## Finding the share of P replaced by As that gives GaIn2P3 (Imm2) a desired volume per atom

Suppose we need the volume per atom of GaIn2P3 (Imm2) to be 26.5 Å³, within 0.1 Å³. Calculations with r2SCAN in VASP 6.6.1 tell us which share of P replaced by As achieves this. Calculations are available only at the following settings: 0, 16.7, 50, 83.3 and 100 %.

The search opens with a run at 50 %, which gives 25.1 Å³. This is too low, and from one run alone we cannot tell which way to go. A second run at 83.3 % gives 26.0 Å³. The last step went the right way but not far enough, so we go on to 100 %, which gives 26.5 Å³. With that, the target is met within the tolerance, and the search ends.

For reference, all of the runs discussed so far are collected in the following table in the order in which they were made.

```
share replaced (%)  volume per atom (Å³)
50                                  25.1
83.3                                26.0
100                                 26.5
```